Objective: the share of Ge replaced by Si at which GeSn (Imm2) has a mean nearest-neighbour distance of 2.59 Å, to within 0.01 Å. Method: PBE as implemented in CP2K 2026.2. Calculations are available only at the following settings: 0, 25, 50, 75 and 100 %.

The first run, at 100 %, gives 2.51 Å. With the first result, obtained at the end of the range, lying below the target, the remaining candidates all lie on one side. 75 % follows and yields 2.53 Å.

The step went the right way but fell short. A run further on, at 25 %, yields 2.59 Å. As this is within tolerance of the target value, no further runs are needed.

The table below lists every run in the sequence in which it was carried out.

| share replaced (%) | mean nearest-neighbour distance (Å) |
|---|---|
| 100 | 2.51 |
| 75 | 2.53 |
| 25 | 2.59 |